Among 15 films with (111) faces, a crystal with a work function of 3.02 eV (tolerance 0.06 eV) is sought. Candidates are calculated one after the other with PBEsol using VASP. The table below lists the candidates together with their mean nearest-neighbour distance, as obtained in earlier calculations.

| candidate | crystal structure | film | mean nearest-neighbour distance (Å) |
|---|---|---|---|
| Mg3Sc(111) | Cu3Au type | 7.8 Å | 3.135 |
| In(111) | bcc | 4.3 Å | 3.229 |
| Ir(111) | – | 11 Å, Ir at the surface | 2.680 |
| Ca3La2Cd15(111) | – | 13 Å, La at the surface | 3.103 |
| ZnAlPt6(111) | – | 9 Å, Al at the surface | 2.694 |
| LiAl3(111) | Cu3Au type | 6.9 Å | 2.806 |
| Ni3Si(111) | Cu3Au type | 6.0 Å | 2.424 |
| NiCu2(111) | fluorite | 9.3 Å | 2.300 |
| CoRu(111) | – | 8 Å, Ru at the surface | 2.444 |
| Mn6Fe9Pt5(111) | – | 11 Å, Mn at the surface | 2.580 |
| CdPt3(111) | Cu3Au type | 6.9 Å | 2.766 |
| Cd3Ni2Ag3(111) | – | 9 Å, Cd at the surface | 2.709 |
| NiAg3(111) | Cu3Au type | 6.8 Å | 2.708 |
| ScIn3(111) | Cu3Au type | 5.1 Å | 2.998 |
| Ru(111) | fcc | 6.5 Å | 2.600 |

In earlier results for films with (111) faces, the mean nearest-neighbour distance and the work function mostly change in opposite directions: a larger mean nearest-neighbour distance is accompanied by a smaller work function. The choice of candidates follows this trend. Starting with NiCu2(111), the result is 5.22 eV. The value exceeds the target. Next, Ca3La2Cd15(111) is chosen for its larger mean nearest-neighbour distance (3.103 Å), and 2.98 eV is obtained. This is the crystal that was sought, and the search ends after two runs.